Our goal here: a mean nearest-neighbour distance of 2.876 Å for CaLiGa (P-6m2), within 0.003 Å, by choosing the right biaxial strain in the (0001) plane. All runs are done with PET-OMat-S in UPET 0.3.1. Calculations are limited to this set: -2.4, -1.6, -0.8 and 0 %.

The first run, at 0 %, gives 2.936 Å. We know that stretching a crystal usually moves its atoms apart. With the current value too high, that points towards −0.8 %, and the run there gives 2.916 Å. From the last two runs, a linear estimate puts the target at roughly −2.40 %. We run at −2.4 %, as close as we can get, and obtain 2.878 Å. The result lies within the tolerance, which completes the search.